### Finding the biaxial strain in the (110) plane at which Sn (diamond) reaches a target density

Which biaxial strain in the (110) plane gives Sn (diamond) a density of 5.50 g/cm³? We accept results within 0.01 g/cm³. The calculations use UPET 0.3.1 with PET-OMAD-S. We can only run the calculation at 0, +0.75, +1.5 and +2.25 %. No other settings are available.

The first run, at 0 %, gives 5.67 g/cm³. So far the result is too high. Because stretching a crystal usually lowers its density, the next setting is +0.75 %. It gives 5.61 g/cm³.

The linear estimate from the last two runs is about +2.13 %. The closest setting we can use is +2.25 %. There the result is 5.50 g/cm³. It is within the tolerance. So three runs were enough to reach the target.